### Selection from crystals that contain silicon by minimum direct gap

For 10 crystals that contain silicon, the aim was to find one with a minimum direct gap of 3.786 eV, within 0.200 eV. The minimum direct gap was obtained one candidate at a time, with rSCAN in VASP. All structures used here had first been relaxed with PBEsol.

Known values of the mean atomic mass for all candidates are listed below.

\begin{tabular}{lr}
\hline
candidate & mean atomic mass (u) \\
\hline
Si11Sn (Cm) & 35.64 \\
Si3N4 (I-43d) & 20.04 \\
Tl2SiSe3 (P-1) & 112.29 \\
Si3SnO8 (P2/m) & 27.58 \\
RuSi (P2\_13) & 64.58 \\
Si3Ge3N8 (P-6) & 29.59 \\
Si3N4 (P31c) & 20.04 \\
CaLiSiHO4 (P2\_1) & 17.51 \\
Si15Ge (Amm2) & 30.87 \\
SiTeO4 (Cmmm) & 36.61 \\
\hline
\end{tabular}

Earlier results for crystals that contain silicon show that those with a higher mean atomic mass mostly have a smaller minimum direct gap, and this was used to guide the choice of candidates.

First, RuSi was calculated, with a result of 0.392 eV. To bring the result up, CaLiSiHO4 was taken next, as its mean atomic mass of 17.51 u is lower. It gave 5.926 eV. A linear estimate from the last two results places the target at a mean atomic mass of about 35.71 u. The nearest remaining candidate is Si11Sn, at 35.64 u, which gave 0.552 eV. The last two results, joined by a straight line, reach the target at a mean atomic mass of about 24.73 u. The candidate nearest to this, Si3SnO8 (27.58 u), gave 3.731 eV. This agrees with the target of 3.786 eV within the tolerance, and the search was concluded with this crystal. In total, four runs were made.